## Matching a wanted minimum direct gap among crystals with the cubic perovskite structure

Goal: find which of 9 crystals with the cubic perovskite structure has a minimum direct gap of 1.856 eV, within 0.100 eV. Candidates are calculated one at a time with revPBE in PySCF. The crystal structures were relaxed beforehand with PBEsol.

The mean atomic mass of each candidate is already known:

```
candidate  mean atomic mass (u)
SrZrO3                     45.4
HfPbO3                     86.7
SrSnO3                     50.9
SrTiO3                     36.7
HfSnO3                     69.0
SrHfO3                     62.8
CsPbI3                    144.2
CsGeI3                    117.2
CaHfO3                     53.3
```

For crystals with the cubic perovskite structure, earlier results link a higher mean atomic mass mostly to a smaller minimum direct gap. The next candidate is chosen accordingly.

1. Run 1, CsGeI3: 0.298 eV.
2. Below target. The next candidate, HfSnO3, has a lower mean atomic mass of 69.0 u and gives 1.793 eV.

The target of 1.856 eV is met, and the search ends with this crystal.